Runs with PBEsol in VASP are used to determine the biaxial strain in its plane at which BN (single layer) has an electron affinity of 1.433 eV, within 0.010 eV. Calculations are available only at 0, +0.8, +1.6 and +2.4 %.

At 0 %, the first calculation gives 1.258 eV. A value below the target from the first run, taken at an end of the range, leaves only one direction open. Next in that direction is +1.6 %, with a result of 1.439 eV. This meets the target within the tolerance, so the search is complete after two runs.